# Matching the Fermi velocity of AgW (CsCl type) to a goal through the pressure

At what pressure does the Fermi velocity of AgW (CsCl type) come to 3.80 ×10⁵ m/s, within 0.01 ×10⁵ m/s? Calculations with PBE in GPAW answer this. The available settings are limited to 0, 2, 4 and 8 GPa.

The first run, at 0 GPa, gives 3.72 ×10⁵ m/s. The first run already used a setting at one end of the range, and its result came out too low. That leaves only the settings on one side, so the next run uses 4 GPa, which gives 3.80 ×10⁵ m/s. This lies within the tolerance around the target of 3.80 ×10⁵ m/s, and the search stops after two runs.